Among 9 crystals that contain indium, one with a minimum direct gap of 5.07 eV (within 0.06 eV) is sought. Candidates are calculated one after the other with r2SCAN in VASP.

The following table lists the mean atomic mass of the candidates, which is known beforehand.

```
candidate   structure  mean atomic mass (u)
AlIn2Sb2As         Pm                  95.8
NbInCS            R3m                  62.9
InF3             R-3c                  43.0
Hf2InCuO6          R3                  63.1
AlGa4InP6        P3m1                  50.5
InAgW2O8         P2/c                  59.9
Y2AlInN4         P3m1                  47.0
YIn2N3           C2/c                  60.1
Y2GaIn3N6          Cm                  56.3
```

Earlier results for crystals that contain indium indicate that those with a higher mean atomic mass mostly have a smaller minimum direct gap, and the choice was guided by this.

For YIn2N3, taken as the first candidate, 1.48 eV is obtained.

Too low a value is obtained, so the search moves to a lower mean atomic mass. InF3, at 43.0 u, gives 5.11 eV.

The result lies within tolerance, so this is the crystal being searched for.